### Finding among tantalum-doped crystals that contain oxygen a crystal with a target substitution energy

Using SevenNet-l3i5 in SevenNet, we calculated the substitution energy of one candidate at a time, looking among 8 tantalum-doped crystals that contain oxygen for a value of -0.6 eV within 0.1 eV. Each candidate's change in volume per atom had been calculated earlier. The values were as follows.

| candidate | crystal structure | defect | change in volume (%) |
|---|---|---|---|
| Sr2ZrTiO6 | I4/m | Ta-doped, cell of 40 atoms | -0.610 |
| HfO2 | P4_2/nmc | Ta-doped, cell of 24 atoms | -0.920 |
| Zr3GeO8 | I-42m | Ta-doped, cell of 24 atoms | -0.963 |
| TiSnO4 | I-4m2 | Ta-doped, cell of 30 atoms | -0.146 |
| SrTiO3 | cubic perovskite | Ta-doped, cell of 35 atoms | 1.516 |
| BaSrZrTiO6 | F-43m | Ta-doped, cell of 40 atoms | 1.346 |
| Ba2Zr7O16 | R-3 | Ta-doped, cell of 25 atoms | -1.353 |
| NbO2 | I4_1/a | Ta-doped, cell of 24 atoms | -0.220 |

Among tantalum-doped crystals that contain oxygen, earlier results showed that the substitution energy was mostly lower where the change in volume per atom was larger. The search followed this trend.

Starting with Ta-doped Zr3GeO8, we found a substitution energy of 2.0 eV. Since the last result was too high, a candidate with a larger change in volume per atom was taken. For Ta-doped TiSnO4 (-0.146 %), -4.2 eV was obtained. According to a straight line through the two latest points, the target corresponded to a change in volume per atom near -0.620 %. We chose Ta-doped Sr2ZrTiO6, whose change in volume per atom of -0.610 % came closest, and obtained 1.0 eV. From the last two results, a linear estimate gave a change in volume per atom of about -0.467 %. Of those not yet calculated, Ta-doped NbO2 was nearest at -0.220 %. It gave -0.6 eV. The calculation for Ta-doped NbO2 gave -0.6 eV, which was within the tolerance, so the search ended there.